We have 14 crystals that contain boron, and we want the one whose bulk modulus comes to 84 GPa, give or take 8 GPa. Each candidate gets its own PET-OMAD-S calculation in UPET 0.3.1.

Earlier calculations give us the formation energy of every candidate, as listed here:

```
candidate,structure,formation energy (eV/atom)
VB2,P6/mmm,-0.796
B2PN,Pmn2_1,-0.432
Ta4BC,I422,-0.380
Al3Ga2BN6,P3m1,-0.994
AlBSbN,R3m,-0.278
AlGaBN3,P3m1,-0.841
GaIn2BAs4,I-4,-0.100
TaNbB2,Amm2,-0.861
CuBSe2,P3m1,0.070
AlIn4BAs6,P3m1,-0.018
VMo2B6,R-3m,-0.480
TiAl2B6,R-3m,-0.384
Al2BAsP2,Imm2,-0.329
BAs,zinc blende,-0.023
```

For crystals that contain boron, earlier results suggest that a higher formation energy mostly goes with a lower bulk modulus. That tells us which candidate to try.

Starting with Al3Ga2BN6, the bulk modulus is 204 GPa. Too high. VMo2B6, whose formation energy is −0.480 eV/atom, is higher in formation energy and gives 246 GPa. VMo2B6 doesn't follow the rule of thumb, since its result lies further from the target. So there is more to it than the formation energy. Since the result is above the target, a crystal with a higher formation energy is chosen next. This is CuBSe2, whose formation energy is 0.070 eV/atom, and it gives 86 GPa. This is the crystal we were looking for, so the search ends here.